The thickness of a film with (010) faces is varied until the calculated surface energy of TaNbSb2 (Imm2) comes within 0.020 J/m² of 1.902 J/m². All runs use PBEsol in VASP. The admissible settings for a run are limited to 3.7, 5.6, 7.4 and 9.3 Å.

The first run, at 3.7 Å, gives 1.495 J/m². The value from the first run was too low, and that run already used an extreme setting. So the search can only go one way. 5.6 Å comes next and gives 1.800 J/m².

The previous step fell short of the target in the correct direction. A run further on, at 9.3 Å, yields 1.966 J/m². With the target bracketed by the runs at 5.6 Å and 9.3 Å, the next run is placed at 7.4 Å, giving 1.905 J/m². This result lies within the tolerance, and the search ended.